Which of 16 crystals with the rock-salt structure has a band gap of 4.087 eV, within 0.300 eV, is settled here by calculating the candidates one after another with LDA in Quantum ESPRESSO. Structural relaxation had already been done with PBEsol, and the calculations use those structures.

Listed below is the mean atomic mass of each candidate, which is already known.

| candidate | mean atomic mass (u) |
|---|---|
| LiF | 13 |
| BeO | 13 |
| CaS | 36 |
| LiH | 4 |
| GeTe | 100 |
| NaBr | 51 |
| SrS | 60 |
| GaN | 42 |
| HfN | 96 |
| LiI | 67 |
| TaC | 96 |
| MgS | 28 |
| NiS | 45 |
| CuTe | 96 |
| NiO | 37 |
| BaSe | 108 |

The choice of the next candidate draws on earlier results for crystals with the rock-salt structure: there, a higher mean atomic mass mostly accompanies a smaller band gap.

A first calculation for LiF yields 9.033 eV. Next comes LiI, chosen for its higher mean atomic mass of 67 u because the last result was too high, and it yields 4.255 eV. This crystal is therefore the one that was sought.